### Search among films with (0001) faces for a given ionisation energy

Among 15 films with (0001) faces, a crystal with an ionisation energy of 4.5 eV is sought, within a tolerance of 0.2 eV. Each candidate is calculated in turn, with r2SCAN in VASP 6.6.1. The band gap of each candidate is known from earlier calculations and is listed below.

| candidate | crystal structure | film | band gap (eV) |
|---|---|---|---|
| SiGe(0001) | P-6m2 | 12.9 Å, H-capped | 0.936 |
| LaCl3(0001) | P6_3/m | 4.4 Å | 5.255 |
| Y2O3(0001) | P-3m1 | 11.6 Å | 4.778 |
| Si2Ge2Cl(0001) | – | 13 Å, H-capped, Cl at the surface | 0.728 |
| LuInO3(0001) | R-3 | 9.8 Å | 2.590 |
| Ga2O3(0001) | R-3c | 11.2 Å | 3.455 |
| MgTiO3(0001) | R-3 | 9.2 Å | 4.127 |
| C(0001) | P6_3/mmc | 8.3 Å, H-capped | 3.114 |
| Ge3N4(0001) | P6_3/m | 7.7 Å | 1.149 |
| La2O3(0001) | P-3m1 | 18.1 Å | 4.365 |
| In2O3(0001) | R-3c | 7.3 Å | 2.086 |
| Sr3CrN3(0001) | P6_3/m | 5.2 Å | 0.495 |
| BeF2(0001) | P3_121 | 12.2 Å | 7.924 |
| SiO2(0001) | P3_221 | 7.3 Å | 4.322 |
| TiZnO3(0001) | R-3 | 13.8 Å | 3.553 |

Among films with (0001) faces, a larger band gap has in earlier results mostly gone with a higher ionisation energy, and the selection is made accordingly. For Ge3N4(0001), the first candidate, the calculation gave 6.2 eV. The result exceeds the target. The next candidate is therefore Sr3CrN3(0001), whose band gap is smaller at 0.495 eV. Its result was 2.3 eV. Drawing a straight line through the previous two results pointed to a band gap of about 0.864 eV. Among those left, SiGe(0001) (0.936 eV) was closest. Its result was 4.5 eV. The result matches the target of 4.5 eV, so this is the crystal that was looked for. The search took three runs.